Worked exercise: from a list of 12 crystals of space group Fdd2, identify one with a minimum direct gap of 2.105 eV, give or take 0.090 eV. The calculations use PBEsol in Quantum ESPRESSO 7.5 and are done one by one. Each candidate's mean atomic mass is available in advance, and the values are set out below.

| candidate | mean atomic mass (u) |
|---|---|
| NaBiS2 | 74 |
| V2Te2O9 | 39 |
| Ta2Te2O9 | 59 |
| ZrSiN2F2 | 31 |
| Ta2Te2Se9 | 102 |
| ZrP2S6 | 38 |
| Sr3As4 | 80 |
| Au2O3 | 88 |
| Sr3As2 | 83 |
| Mn3O4 | 33 |
| NaLiH4N2 | 8 |
| Bi2O3 | 93 |

Previous results for crystals of space group Fdd2 suggest that a higher mean atomic mass generally accompanies a smaller minimum direct gap. The choice of candidate is guided by this.

We begin with Sr3As2, and its minimum direct gap is found to be 0.891 eV. That is too low, so we turn to a crystal with a lower mean atomic mass: V2Te2O9, whose mean atomic mass is 39 u. It gives 2.126 eV. This is the crystal we were looking for, so the search ends here.